**Finding the biaxial strain in the (0001) plane that gives AlN (wurtzite) the wanted volume per atom**

The goal is a volume per atom of 10.617 Å³ for AlN (wurtzite), within 0.030 Å³. We vary the biaxial strain in the (0001) plane and calculate each setting with LAK in VASP 6.6.1. The workflow accepts only -2, -1, 0, +1 and +2 % as settings, so the answer has to come from this list.

Starting at 0 %, we obtain 10.466 Å³. So far the result is too low. We know that stretching a crystal usually gives it more volume, so the next run uses +2 % and gives 10.776 Å³. From the last two runs, a linear estimate gives about +1.0 %. The nearest setting we can use is +1 %, and it gives 10.622 Å³. That is within the tolerance, so no further runs are needed.